We searched for the biaxial strain in the (001) plane that brings the density of GaCo (CsCl type) to 9.357 g/cm³ within 0.009 g/cm³, using r2SCAN in VASP. The possible settings are -4.5, -3, -1.5 and 0 %, and no others.

The run at 0 % comes first and gives 9.289 g/cm³. Because stretching a crystal usually lowers its density, a result that is too low points to -3 %. That run gives 9.411 g/cm³. A straight line through the last two runs reaches the target near -1.7 %. The nearest available setting, -1.5 %, gives 9.361 g/cm³. The target, 9.357 g/cm³, is met within tolerance, and the search ends.